The task is to find, among 12 films with (11-20) faces, one whose surface energy is 1.343 J/m², within 0.090 J/m². I calculate candidates one by one with PBE in the unnamed code.

Earlier calculations give the mean nearest-neighbour distance for each candidate, listed below.

| candidate | crystal structure | film | mean nearest-neighbour distance (Å) |
|---|---|---|---|
| HfTaC2(11-20) | R-3m | 9.7 Å | 2.1775 |
| Ga2InAs2P(11-20) | P3m1 | 8.2 Å | 2.4603 |
| Hg5Te3Se2(11-20) | R3m | 6.9 Å | 2.7279 |
| ScInN2(11-20) | P3m1 | 8.9 Å | 2.0827 |
| Si3PbC4(11-20) | P3m1 | 8.1 Å | 1.8498 |
| ZnHg4S5(11-20) | R3m | 8.3 Å | 2.4518 |
| ScAlMgO4(11-20) | R3m | 4.9 Å | 1.9075 |
| WO3(11-20) | P6/mmm | 5.0 Å | 1.8232 |
| Ti4Al2CN(11-20) | P-3m1 | 4.5 Å | 2.1981 |
| CoNiRuGe6(11-20) | P3m1 | 6.1 Å | 2.4316 |
| CdSe(11-20) | NiAs type | 10.2 Å | 2.7105 |
| ZnCdTe2(11-20) | P3m1 | 11.3 Å | 2.7071 |

Earlier results for films with (11-20) faces show that those with a larger mean nearest-neighbour distance mostly have a lower surface energy, and I use that to guide the choice.

For ZnHg4S5(11-20), the first candidate, the surface energy comes out at 0.151 J/m². That is too low, so I take a crystal with a smaller mean nearest-neighbour distance next: ScInN2(11-20), whose mean nearest-neighbour distance is 2.0827 Å. It gives 1.393 J/m². That is within the tolerance, so this is the crystal the search was for.